# Among crystals that contain yttrium: a crystal with a specified transverse speed of sound

One candidate at a time, the transverse speed of sound of 10 crystals that contain yttrium is calculated with MACE-MPA-0 in MACE until one comes to 2.054 km/s within 0.100 km/s.

Earlier calculations supply the mean nearest-neighbour distance for the candidates, tabulated here.

| candidate | structure | mean nearest-neighbour distance (Å) |
|---|---|---|
| La3YTa2Nb2O16 | C2 | 1.9929 |
| LuY3O6 | Cm | 2.2570 |
| Y2ZrSiO7 | Cm | 1.8746 |
| YAl2Ga5O12 | R3 | 1.9432 |
| YAlO3 | cubic perovskite | 2.0095 |
| YMg | CsCl type | 3.2969 |
| LuYTaNbO8 | P2 | 1.9869 |
| YPdBi | half-Heusler | 2.9148 |
| YSc3B8 | P6/mmm | 2.0497 |
| YBi2ClO4 | P4/mmm | 2.4180 |

The choice is guided by earlier results for crystals that contain yttrium: where the mean nearest-neighbour distance is larger, the transverse speed of sound is mostly lower.

1. Candidate one is Y2ZrSiO7: 3.029 km/s.
2. Above target. Next is LuY3O6, whose mean nearest-neighbour distance is larger, at 2.2570 Å. It returns 2.541 km/s.
3. That is too high. The next candidate has a larger mean nearest-neighbour distance: YBi2ClO4 (2.4180 Å), which gives 1.926 km/s.

Search closed without a match. On the results so far and the rule guiding the search, the wanted crystal should have a mean nearest-neighbour distance between 2.2570 Å and 2.4180 Å, but none of the untried candidates falls within that range. The nearest result was that of YBi2ClO4, at 1.926 km/s.